For 14 crystals of four elements, GFN1-xTB calculations in tblite determine the maximum zone-centre phonon frequency without LO shift one crystal at a time until one matches 631 cm⁻¹ within 10 cm⁻¹.

Each candidate already has a volume per atom from earlier calculations. The table collects these values.

| candidate | structure | volume per atom (Å³) |
|---|---|---|
| Al4Ga2As5N | P3m1 | 20.62 |
| TaWMo2S8 | P3m1 | 17.34 |
| Al7Sb2As2P3 | R3m | 22.44 |
| W2Mo2SeS7 | Cm | 17.53 |
| Si5Ge2PbC4 | Pmm2 | 15.30 |
| AlGa2In3P6 | P31m | 23.95 |
| In4SbAsP2 | P-42m | 28.65 |
| GaIn3BN5 | R3m | 14.00 |
| GaIn5BiP5 | Pmm2 | 27.77 |
| GaIn4AsP4 | R3m | 25.81 |
| Ga2InBAs4 | Pm | 21.17 |
| TaW2MoS8 | P-6m2 | 17.14 |
| Al3Ga2As3P2 | R3m | 22.16 |
| In4AsP2N | R3m | 24.43 |

Earlier results for crystals of four elements show that those with a larger volume per atom mostly have a lower maximum zone-centre phonon frequency without LO shift. This guides the choice among the candidates.

We start with GaIn5BiP5, whose maximum zone-centre phonon frequency without LO shift comes out as 343 cm⁻¹.

The result falls short of the target. We pick Al4Ga2As5N, with a smaller volume per atom of 20.62 Å³, and obtain 558 cm⁻¹.

From a straight line through the last two points, the target lies at a volume per atom near 18.19 Å³. The nearest remaining crystal, W2Mo2SeS7 at 17.53 Å³, returns 433 cm⁻¹.

Contrary to the rule of thumb, W2Mo2SeS7 moves the result away from the target, so the volume per atom does not tell the whole story. Since the value is too low, we move to a smaller volume per atom and calculate GaIn3BN5 (14.00 Å³), which yields 1037 cm⁻¹.

A linear estimate through the last two results gives a volume per atom of about 16.37 Å³ for the target. TaW2MoS8, at 17.14 Å³, comes closest among those left and yields 443 cm⁻¹.

The last two results, joined by a straight line, point to a volume per atom of about 16.15 Å³. Of the candidates left, Si5Ge2PbC4 lies closest with 15.30 Å³. It gives 627 cm⁻¹.

This crystal meets the target, and the search ends.